Target: a transverse strain of -0.171 % ± 0.040 % for Ti2GeC (P6_3/mmc). Parameter varied: strain along [0001] under uniaxial stress. Method: r2SCAN, the unnamed code. The protocol allows calculations at -1.5, -0.75, +0.75 and +1.5 % and at no intermediate or further settings.

Starting at +1.5 %, the calculation yields -0.378 %. The current result is too low. It is known that a crystal that is stretched in one direction usually shrinks across it, so the search moves to -0.75 %, where the value is 0.193 %. Estimate (straight line through the last two runs): about +0.68 %. Next run at +0.75 %, nearest available. Result: -0.191 %. This meets the target of -0.171 % within the tolerance, and the search stops here.